Step by step: reaching a chosen mean nearest-neighbour distance in Ta3Nb5N8 (P3m1) by changing the biaxial strain in the (0001) plane

Using r2SCAN in VASP 6.6.1, we calculate the mean nearest-neighbour distance of Ta3Nb5N8 (P3m1) at several settings of the biaxial strain in the (0001) plane, looking for the one that gives 2.2046 Å within 0.0010 Å. Runs are available at -2.4, -1.6, -0.8 and 0 % and at no other settings.

We start at -0.8 % and get 2.2191 Å. The value so far is too high. We know that stretching a crystal usually moves its atoms apart, so the next setting to try is -1.6 %. It gives 2.2117 Å. A straight line through the last two runs reaches the target at about -2.37 %. The nearest available setting is -2.4 %, which gives 2.2045 Å. We are now close enough to the target of 2.2046 Å, and the search is complete after three runs.